The search looks among 13 crystals of space group R3m for one with a density of 4.902 g/cm³, within 0.300 g/cm³. Candidates are calculated one by one with r2SCAN in VASP. The mean atomic mass is already known for each candidate:

```
candidate    mean atomic mass (u)
Ta5V2SiC6                   79.06
Al3Ga2As3P2                 50.71
Ti4NbC2N3                   35.04
TiWC                        81.24
CuSbTeSe                    97.97
AlGaIn3Sb5                 105.00
Hf5AlSiC3                   98.36
Al5As2P2N                   36.07
NaTiO2                      25.71
Si5Ge3Sn2                   59.57
AlCuSeS                     50.39
NaAsNF                      32.73
ZnAl4As4S                   50.51
```

Among crystals of space group R3m, a higher mean atomic mass has mostly gone with a higher density in earlier results. The search uses this to pick the next candidate.

A first calculation for ZnAl4As4S yields 3.766 g/cm³. The target lies above this value, so Si5Ge3Sn2, at a higher mean atomic mass of 59.57 u, is calculated next: 4.184 g/cm³. A straight line through the last two points suggests a mean atomic mass of about 75.13 u, so Ta5V2SiC6, with 79.06 u, is next. It gives 11.475 g/cm³. The results so far and the rule guiding the search place the wanted crystal at a mean atomic mass between 59.57 u and 79.06 u. No untried candidate falls in this range. The closest result was that of Si5Ge3Sn2, at 4.184 g/cm³.